This run series determines the biaxial strain in the (100) plane at which the volume per atom of FeSeS (Pmn2_1) reaches 14.2 Å³, within 0.1 Å³. Each run is a PET-OMAD-S calculation in UPET 0.3.1. The available settings are limited to -2.4, -1.2, 0, +1.2 and +2.4 %.

The first run is at 0 %. It gives 14.4 Å³.

The current value is too high. It is known that stretching a crystal usually gives it more volume. The search therefore moves to -1.2 %, which gives 14.2 Å³.

This meets the tolerance. The workflow ends the search.